### Adjusting strain along [1-100] under uniaxial stress to reach a chosen volume per atom in GaN (wurtzite)

I wanted to find the strain along [1-100] under uniaxial stress at which the volume per atom of GaN (wurtzite) reaches 11.427 Å³, within 0.010 Å³, using PBEsol calculations in VASP 6.6.1. My runs are restricted to a fixed set of settings, namely -2.4, -1.2, 0, +1.2 and +2.4 %.

At 0 %, the first result was 11.359 Å³.

The value so far is too low. Since stretching a crystal usually gives it more volume, I moved to +1.2 %, which gave 11.430 Å³.

The result lies within the tolerance of the target, so no further runs are needed.